## Tuning the band gap of Mo2SeS3 (P3m1) by strain along [1-100] under uniaxial stress

This section finds the strain along [1-100] under uniaxial stress at which the band gap of Mo2SeS3 (P3m1) comes to 0.72 eV, within 0.01 eV, using calculations with PBE+D3(BJ) in the unnamed plane-wave code. Calculations are available only at -3, -1.5, 0, +1.5 and +3 %.

A first run at 0 % yields 0.69 eV. That is too low. To find out which way the value moves, a second run is made at +1.5 %, and it gives 0.67 eV.

The direction was wrong, so the search turns around to −1.5 %. It gives 0.70 eV. A straight line through the last two runs reaches the target at about −3.5 %. The nearest available setting is −3 %, which gives 0.72 eV. The run at −3 % gives 0.72 eV, which meets the target of 0.72 eV. This ends the search after four runs.